At which strain along [1-100] under uniaxial stress does the volume per atom of KGdTe2 (R-3m) come to 34.94 Å³, within 0.01 Å³? Runs with PBEsol in the unnamed code were made to find out. Only the settings 0, +0.5, +1 and +1.5 % were available for the runs.

At 0 %, the first run gave 34.87 Å³.

With the value so far too low, the search moved to the side indicated by the physics, because stretching a crystal usually gives it more volume. The run at +0.5 % gave 34.95 Å³.

The value lay within the tolerance, which ended the search.